Selecting among crystals of two elements a crystal with a prescribed density

Using optB88-vdW in SIESTA, the density is calculated for one candidate after another, in order to find which of 14 crystals of two elements reaches 7.32 g/cm³ within 0.40 g/cm³.

The candidates are listed below together with their known mean atomic mass.

```
candidate,structure,mean atomic mass (u)
MgSe,P4_2/mnm,52
SrO2,I4/mmm,40
TaTe4,P4/mcc,138
Ir7W,Fm-3m,191
Al2Ru,I4/mmm,52
SiC,P3m1,20
Ti2Mo3,R-3m,77
KSb2,cubic Laves,94
H5C7,P2_1,7
TaCu,C2/m,122
Ta3Nb5,Pmmm,126
Al2Au,antifluorite,84
PbO,rock salt,112
HfS2,P6_3mc,81
```

Earlier results for crystals of two elements show that those with a higher mean atomic mass mostly have a higher density. This guides the choice of candidates.

Starting with PbO, the calculated density is 10.08 g/cm³.

As the value exceeds the target, the next candidate should have a lower mean atomic mass. This is Al2Au, at 84 u, which gives 7.29 g/cm³.

The search is thus complete: this crystal meets the requirement within the tolerance.